The question for NaSbTeS (Pmm2) is this: at which pressure does its density come to 5.14 g/cm³, within 0.03 g/cm³? Calculations with PBE in the unnamed code will tell us. The only settings at which we can run the calculation are 0, 2, 4 and 6 GPa.

At 0 GPa, the first calculation gives a value of 4.63 g/cm³. So far the result is too low. Physics tells us that pressure raises the density, and following that hint we move to 2 GPa, where the value comes out at 4.92 g/cm³. By a linear estimate from the last two runs, the target should lie at about 3.5 GPa. The run at 4 GPa, the nearest setting available, gives 5.14 g/cm³. That falls within the tolerance, so no further runs are needed, and the search is complete after three runs.